The mean nearest-neighbour distance of GaBAs2 (P-4m2) as a function of biaxial strain in the (001) plane

This section reports on a search for the biaxial strain in the (001) plane at which GaBAs2 (P-4m2) attains a mean nearest-neighbour distance of 2.1941 Å, with a tolerance of 0.0020 Å. All runs use PET-MAD-S 1.6 in UPET. Calculations can be carried out only at the following settings: -2, -1, 0, +1 and +2 %.

The initial run was made at 0 % and produced 2.2152 Å. Because stretching a crystal usually moves its atoms apart, a value that is too high indicates which side of the range to pursue. The run at -2 % was chosen on that basis and yields 2.1930 Å. The result is within the tolerance, so no further runs are required.